Selection of a crystal by minimum optical phonon frequency from crystals of space group Cm that contain phosphorus

We screen 11 crystals of space group Cm that contain phosphorus for a minimum optical phonon frequency of 49.2 cm⁻¹, within 1.0 cm⁻¹, calculating one candidate after another with GFN1-xTB in tblite. The table lists the known mean atomic mass of every candidate.

| candidate | mean atomic mass (u) |
|---|---|
| Ga5SbAs2P4 | 62 |
| AlB5As2P4 | 30 |
| AlGa2As2P | 58 |
| Al2GaAs2P | 51 |
| Al5GaSbP5 | 40 |
| AlGa3In2P6 | 54 |
| In5BP6 | 64 |
| Al3Ga5As4P4 | 53 |
| Ga4SbAs4P | 73 |
| Ga3SbAs2P2 | 68 |
| Al5AsP3N | 32 |

Earlier results for crystals of space group Cm that contain phosphorus show that those with a higher mean atomic mass mostly have a lower minimum optical phonon frequency, which guides the choice. Al2GaAs2P comes first and gives 66.1 cm⁻¹. Too high, so we move to a higher mean atomic mass: AlGa2As2P, with 58 u, gives 65.5 cm⁻¹. To lower the result, Ga3SbAs2P2 is chosen for its higher mean atomic mass of 68 u. It gives 43.3 cm⁻¹. A linear estimate from the last two results gives a mean atomic mass of about 65 u. The closest remaining candidate, In5BP6 at 64 u, yields 48.6 cm⁻¹. The result is within tolerance, and the search ends with this crystal after four runs.